## V2Se2S (P-3m1): setting the density by changing the pressure

This search looks for the pressure at which the density of V2Se2S (P-3m1) comes to 4.555 g/cm³, within 0.020 g/cm³. Each run uses PBE+D3(BJ) in VASP. Only the values 0, 0.5, 1 and 2 GPa can be sampled in the calculations.

The starting point is 0 GPa. It gives 4.273 g/cm³. The value is too low at this point. We moved to 1 GPa, since pressure raises the density. The new value is 4.559 g/cm³. The target is reached at 1 GPa, where the value is 4.559 g/cm³. This took two runs.